# Determination of the biaxial strain in the (0001) plane that gives Co3GeSnS2 (R-3m) a prescribed density

The density of Co3GeSnS2 (R-3m) depends on the biaxial strain in the (0001) plane. The setting at which it reaches 7.47 g/cm³, within 0.01 g/cm³, is located here by calculations with PBEsol in VASP 6.6.1. It should be understood that results can be obtained solely at -1.5, -1, -0.5 and 0 %.

A first calculation at 0 % yields 7.33 g/cm³. The next run uses −0.5 % and gives 7.37 g/cm³. This setting was chosen because the value so far was too low, and stretching a crystal usually lowers its density. On a linear estimate from the preceding two runs, the target should be met near −1.75 %. The next run is at −1.5 %, the nearest setting available, and gives 7.47 g/cm³. This result agrees with the target of 7.47 g/cm³ within the tolerance, and the search ends after three runs.

The following table gives all runs in the order in which they were made.

```
strain (%)  density (g/cm³)
0                      7.33
−0.5                   7.37
−1.5                   7.47
```